**Biaxial strain in the (001) plane and the density of ZrTi2Pb3O9 (Pm)**

The biaxial strain in the (001) plane is varied until the calculated density of ZrTi2Pb3O9 (Pm) comes within 0.02 g/cm³ of 7.62 g/cm³. All runs use PBEsol in VASP. The setting can take only the values 0, +1.2, +2.4 and +3.6 %, and no others are available for calculation.

At 0 %, the first run yields 8.01 g/cm³. At this stage the result was too high. It is known that stretching a crystal usually lowers its density. Accordingly, the search moved to +2.4 %, where the calculated value was 7.77 g/cm³. Drawing a straight line through the two latest results gives about +3.9 % for the target. The run is made at +3.6 %, the nearest available setting, and yields 7.63 g/cm³. As this is within the tolerance of the target value, no further runs were made. The search required three runs.